### Effective hole mass among crystals that contain germanium

To find which of 8 crystals that contain germanium came to an effective hole mass of 1.5 mₑ, within 0.1 mₑ, candidates were calculated singly in the unnamed code with r2SCAN+rVV10. The calculations used structures previously relaxed with rVV10. Earlier calculations had given the minimum direct gap for each candidate, listed in the table below.

\begin{tabular}{lr}
\hline
candidate & minimum direct gap (eV) \\
\hline
GeBi2Te2S2 (R3m) & 0.746 \\
ZnGeO2 (Pmma) & 0.321 \\
Ge3SnSe2S2 (Pm) & 1.447 \\
Ge4Te2SeS (Pm) & 0.874 \\
Ge6Sn2Te3Se5 (Pm) & 0.723 \\
GePbO2 (P4/nmm) & 1.893 \\
GeSnBi4Te8 (C2/m) & 0.635 \\
Ge3Sn5O8 (Cm) & 2.253 \\
\hline
\end{tabular}

In earlier results for crystals that contain germanium, those with a larger minimum direct gap tended to have a larger effective hole mass. Candidates were chosen with this in mind. First, GeSnBi4Te8 was taken, giving an effective hole mass of 0.1 mₑ. Since the value fell short of the target, the next candidate was Ge3Sn5O8, with a larger minimum direct gap of 2.253 eV. Its result was 1.8 mₑ. A linear estimate from the last two results placed the target near a minimum direct gap of 1.967 eV. The closest candidate left was GePbO2, with 1.893 eV, which gave 1.5 mₑ. This was the crystal sought, and the search ended after three runs.